Finding the pressure that gives Ca3HfTiO7 (I4mm) a prescribed minimum direct gap

The question to be answered is at which pressure the minimum direct gap of Ca3HfTiO7 (I4mm) reaches 3.735 eV, within 0.010 eV. It is answered by calculations with HSE06 in VASP. The calculations were performed on structures previously relaxed with r2SCAN. The settings at which a calculation may be performed are restricted to 0, 4, 8, 12 and 16 GPa.

A first run is made at 16 GPa, and a value of 3.871 eV is obtained. The value from the first run, made at a limiting setting, is too high. The search is thus confined to one side, and 8 GPa is tried next, giving 3.786 eV. A straight-line estimate from the last two runs gives approximately 3.2 GPa. The nearest possible setting, 4 GPa, is taken, and a value of 3.732 eV results. Since this lies within the tolerance, no further run is needed.

All runs described above are listed below in the order in which they were carried out.

```
pressure (GPa)	minimum direct gap (eV)
16	3.871
8	3.786
4	3.732
```